**A search of crystals of space group Pm for a given maximum zone-centre phonon frequency without LO shift**

Which of the 11 crystals of space group Pm has a maximum zone-centre phonon frequency without LO shift of 555.9 cm⁻¹? A result within 80.0 cm⁻¹ is accepted, and the maximum zone-centre phonon frequency without LO shift is obtained for each candidate separately from r2SCAN+D3(BJ) calculations in the unnamed plane-wave code. Earlier calculations give the mean nearest-neighbour distance of the candidates, which is tabulated below.

\begin{tabular}{lr}
\hline
candidate & mean nearest-neighbour distance (Å) \\
\hline
HfTiSe6 & 2.49 \\
HfTiTe6 & 2.84 \\
GeSnSe2S2 & 2.51 \\
HfTiO6 & 1.77 \\
Na2C2SN2O & 1.54 \\
Au2C2SN2O & 1.45 \\
As3PSe6 & 2.42 \\
Ag2C2SN2O & 1.48 \\
As3PTe6 & 2.69 \\
As3PS6 & 2.24 \\
Ga4Te3Se & 2.52 \\
\hline
\end{tabular}

Earlier results for crystals of space group Pm show that those with a larger mean nearest-neighbour distance mostly have a lower maximum zone-centre phonon frequency without LO shift. This is used to guide the choice of the next candidate. Na2C2SN2O is calculated first. The result is 2253.0 cm⁻¹. A value above the target calls for a crystal with a larger mean nearest-neighbour distance. The choice falls on Ga4Te3Se (2.52 Å), which yields 291.5 cm⁻¹. A straight line through the last two results puts the target at a mean nearest-neighbour distance of about 2.39 Å. Of the remaining candidates, As3PSe6 comes nearest (2.42 Å), and it gives 345.6 cm⁻¹. This is too low, so a crystal with a smaller mean nearest-neighbour distance is taken next: As3PS6, whose mean nearest-neighbour distance is 2.24 Å. It gives 452.2 cm⁻¹. As the result is too low, HfTiO6 is taken next, its mean nearest-neighbour distance of 1.77 Å being smaller. The calculation gives 997.6 cm⁻¹. On the basis of the results obtained and the rule used to guide the search, the required crystal is expected to have a mean nearest-neighbour distance between 1.77 Å and 2.24 Å. None of the candidates not yet calculated falls within this interval. The closest value found is that of As3PS6, 452.2 cm⁻¹, and the search is therefore ended after five runs.